Here we look for a crystal among 12 crystals of space group Pm-3m with a density of 4.768 g/cm³, within 0.200 g/cm³, calculating the density with CHGNet 0.3.0 in the chgnet package candidate by candidate.

Each candidate's mean atomic mass is already available, as listed here.

| candidate | mean atomic mass (u) |
|---|---|
| BaB6 | 29 |
| Ca3PbO | 69 |
| Se | 79 |
| GaAl3N4 | 26 |
| Pb4Te3Se | 161 |
| Cr3SnN | 58 |
| Mg3CuO4 | 25 |
| Sc3InB | 52 |
| MgCd3F8 | 43 |
| CaB6 | 15 |
| MgNi3C | 42 |
| SrB6 | 22 |

Among crystals of space group Pm-3m, a higher mean atomic mass has mostly gone with a higher density in earlier results. That is a useful guide for picking the next candidate.

A first calculation for MgCd3F8 yields a density of 5.425 g/cm³. Too high. Moving to a lower mean atomic mass, the next choice is GaAl3N4 (26 u), which yields 4.878 g/cm³. That matches 4.768 g/cm³ within the tolerance, so this crystal is the one sought, found after two runs.